The question here is at which strain along [11-20] under uniaxial stress the density of TaNbN2 (P-6m2) reaches 11.68 g/cm³, within 0.01 g/cm³. We answer it with PBEsol calculations in the unnamed code. The settings available for a run are 0, +1.5, +3 and +4.5 %, and nothing in between.

The first run, at 0 %, gives 11.77 g/cm³.

So far the value is too high, and stretching a crystal usually lowers its density. That points to +3 % as the next setting, and it gives 11.58 g/cm³.

From the last two runs, a linear estimate lands at about +1.4 %. The closest setting we have is +1.5 %. There the value is 11.68 g/cm³.

Since the value is within the tolerance, the workflow stops at this point.